At which pressure does the minimum direct gap of Ca3HfTiO7 (I4mm) come to 3.065 eV, within 0.005 eV? Calculations with TASK, run in VASP 6.6.1, are used to find out. All structures used here had previously been relaxed with r2SCAN. The settings open to calculation are limited to 0, 4, 8, 12 and 16 GPa.

At 16 GPa, the first calculation gives 3.076 eV.

With the first result too high at an end of the range, only one side of the settings was left to try. Setting 12 GPa came next and yielded 3.062 eV.

This meets the target within the tolerance, so the search is complete after two runs.